## Finding the biaxial strain in the (001) plane that gives ZnHgI4 (P-4m2) a chosen minimum direct gap

This section searches for the biaxial strain in the (001) plane that gives ZnHgI4 (P-4m2) a minimum direct gap of 1.559 eV, within 0.004 eV, using PBE+D3(BJ) in VASP 6.6.1. The workflow can run calculations only at -2.4, -1.2, 0, +1.2 and +2.4 %.

A first run at 0 % yields 1.540 eV. The value is too low. With only one run we cannot tell the direction, so we try -1.2 % next and get 1.560 eV. That is close enough to 1.559 eV to fall within the tolerance, and the search stops after two runs.